A search among crystals of space group Cm for a given mean nearest-neighbour distance

The target is a mean nearest-neighbour distance of 2.03 Å, within 0.04 Å. There are 10 crystals of space group Cm to choose from. Each is calculated in turn with MACE-MPA-0 in MACE.

All candidates have a known mean atomic mass. The table gives these values.

| candidate | mean atomic mass (u) |
|---|---|
| GaIn3Sb4 | 112.7 |
| Al5CoIr | 55.2 |
| Bi3SbTe3Se3 | 136.8 |
| Ta3Nb2C5 | 78.9 |
| Zr2HfMoN4 | 64.1 |
| AlB3P2N2 | 18.7 |
| Si8GeSn2C5 | 37.2 |
| Sc2Ga3InN6 | 41.5 |
| Ni3Cu5 | 61.7 |
| YScC3N6 | 23.1 |

For crystals of space group Cm, earlier results link the mean atomic mass and the mean nearest-neighbour distance. A higher mean atomic mass mostly means a larger mean nearest-neighbour distance. The choice of candidates follows this rule.

We start with Bi3SbTe3Se3, which gives 2.96 Å.

The result is above the target. The next choice is Ni3Cu5, with a lower mean atomic mass of 61.7 u. It gives 2.51 Å.

Too high. A crystal with a lower mean atomic mass is next. YScC3N6 has 23.1 u and gives 1.41 Å.

The last two results, on a straight line, put the target near 44.9 u in mean atomic mass. The nearest remaining candidate, Sc2Ga3InN6 (41.5 u), gives 2.03 Å.

This matches the target of 2.03 Å. The search stops with this crystal.